**On finding a specified surface energy among films with (11-20) faces**

Among 12 films with (11-20) faces, we seek a crystal whose surface energy equals 0.694 J/m² to within 0.100 J/m². Candidates are calculated one after the other with LDA, using the unnamed code.

Earlier calculations provide the mean nearest-neighbour distance for all candidates. These values are collected below.

```
candidate       crystal structure   film  mean nearest-neighbour distance (Å)
CoPt(11-20)                  R-3m  9.3 Å                                 2.49
Hg2AsI(11-20)                 R3m  6.7 Å                                 2.56
BN(11-20)                wurtzite  7.7 Å                                 1.48
Li3Sb(11-20)             P6_3/mmc  6.8 Å                                 2.61
Al2GaP3(11-20)               P3m1  3.8 Å                                 2.27
CdNiO2(11-20)                P3m1  8.1 Å                                 1.91
CdPbTe2(11-20)               R-3m  8.7 Å                                 2.84
GaAlP2(11-20)                P3m1  3.8 Å                                 2.27
TiWC2(11-20)                 R-3m  7.6 Å                                 2.06
VMoN2(11-20)             P6_3/mmc  4.2 Å                                 1.97
NaFeO2(11-20)                R-3m  5.7 Å                                 1.95
Ga2AsP(11-20)                 R3m  9.7 Å                                 2.34
```

The selection relies on a trend found earlier for films with (11-20) faces: a larger mean nearest-neighbour distance mostly accompanies a lower surface energy.

CdPbTe2(11-20) is calculated first and gives 0.380 J/m². The value lies below the target. Choosing a smaller mean nearest-neighbour distance, the next candidate is Li3Sb(11-20) at 2.61 Å, giving 0.701 J/m². This is the crystal that was looked for, and the search stops here.